# Selecting among films with (010) faces by electron affinity

Which of 15 films with (010) faces has an electron affinity of 4.021 eV, within 0.060 eV? The electron affinity is calculated with r2SCAN in VASP 6.6.1, one candidate at a time.

From earlier calculations, the candidates have the following band gaps:

| candidate | crystal structure | film | band gap (eV) |
|---|---|---|---|
| Al3Ga2P5(010) | Cm | 3.9 Å | 2.473 |
| ZrHfTi2O8(010) | Imm2 | 10.1 Å | 2.180 |
| CdBiS2Br(010) | C2/m | 8.0 Å | 2.278 |
| MgCdHgTe3(010) | Imm2 | 9.2 Å | 1.646 |
| TiTaAl2C4(010) | C2/m | 6.2 Å | 0.201 |
| ZnAsS(010) | Pnma | 7.4 Å | 0.479 |
| AlGa2InP4(010) | Cm | 3.9 Å | 2.289 |
| Ga6As5P(010) | Cm | 17.9 Å | 1.181 |
| Ga3Sb2P(010) | Imm2 | 18.7 Å | 0.514 |
| Zn2CdHg2Te5(010) | Imm2 | 8.9 Å | 1.211 |
| CaCl2(010) | Pnnm | 19.2 Å | 5.854 |
| GaIn2Sb2As(010) | Imm2 | 6.6 Å | 0.163 |
| BiSeI(010) | Pnma | 6.3 Å | 1.646 |
| TiGeO4(010) | Cmmm | 12.9 Å | 1.746 |
| SiO2(010) | Cc | 8.7 Å | 2.364 |

Among films with (010) faces, a larger band gap mostly goes with a smaller electron affinity, as earlier results show. The search uses this to pick candidates.

The calculation for ZnAsS(010), the first candidate, gives 4.503 eV.

The result is too high. With a larger band gap of 1.211 eV, Zn2CdHg2Te5(010) is next and gives 4.030 eV.

This is the crystal sought. It was found after two runs.